### InN (wurtzite): share of In replaced by Ga required for a given lattice parameter a

This report covers a search for the share of In replaced by Ga that gives InN (wurtzite) a lattice parameter a of 3.286 Å within 0.020 Å, based on PET-OMAD-S calculations in UPET 0.3.1. Calculations are restricted to the settings 0, 25, 50, 75 and 100 %.

At 50 %, the first calculation yields 3.369 Å. This is too high, and the direction is not yet known. A second run at 100 % gives 3.183 Å. A straight line through the last two runs reaches the target at about 72 %. The nearest available setting, 75 %, gives 3.276 Å. That meets the target of 3.286 Å within the set tolerance, so no further runs are needed.